Here 9 crystals that contain aluminium are searched for a degree of spin polarisation near the Fermi level of 44 %, within 2 %. PW91 runs in VASP 6.6.1 take them one after another.

The mean atomic mass is already known for every candidate:

| candidate | structure | mean atomic mass (u) |
|---|---|---|
| Mn3AlC | Pm-3m | 40.76 |
| TiAlCo2 | P4/mmm | 48.18 |
| AlFe3 | Fm-3m | 48.63 |
| NbAlCo2 | P4/mmm | 59.44 |
| MnAl2Co | P4/mmm | 41.96 |
| TaAlCo2 | P4/mmm | 81.45 |
| AlFe | CsCl type | 41.41 |
| AlCo2Mo | P4/mmm | 60.20 |
| AlRu3 | Fm-3m | 82.55 |

In earlier results on crystals that contain aluminium, mean atomic masses and degrees of spin polarisation near the Fermi level mostly move in opposite directions: a higher mean atomic mass, a lower degree of spin polarisation near the Fermi level. That guides the choice.

Starting with MnAl2Co gives 63 %.

To bring the value down, the next candidate has a higher mean atomic mass: AlFe3 (48.63 u). It returns 45 %.

At 45 %, AlFe3 is close enough to 44 %. This took two runs in all.